Target: a band gap of 3.1 eV, within 0.1 eV, among 8 crystals of space group Cm. Each candidate is calculated in turn with vdW-DF-cx in SIESTA 5.4.2. The underlying structures come from a prior relaxation with PBE.

The candidates, with their known mean atomic mass:

| candidate | mean atomic mass (u) |
|---|---|
| Sc2Al2InN5 | 32.9 |
| GaIn3N4 | 58.8 |
| Y2SiGeO7 | 35.5 |
| Sc2AlGaInN5 | 37.1 |
| GaIn3P4 | 67.3 |
| GaIn3Sb4 | 112.7 |
| Mg2SiGeO6 | 24.5 |
| GaIn3As4 | 89.2 |

In crystals of space group Cm, earlier results link a higher mean atomic mass mostly to a smaller band gap. This trend guides which candidate comes next.

GaIn3N4 comes first and gives 0.0 eV. Since the value falls short of the target, Sc2Al2InN5 follows, with a lower mean atomic mass (32.9 u) and a result of 1.6 eV. The result is too low. Next is Mg2SiGeO6, whose mean atomic mass is lower (24.5 u), giving 3.1 eV. The result meets the target of 3.1 eV within tolerance, and the search ends with this crystal after three runs.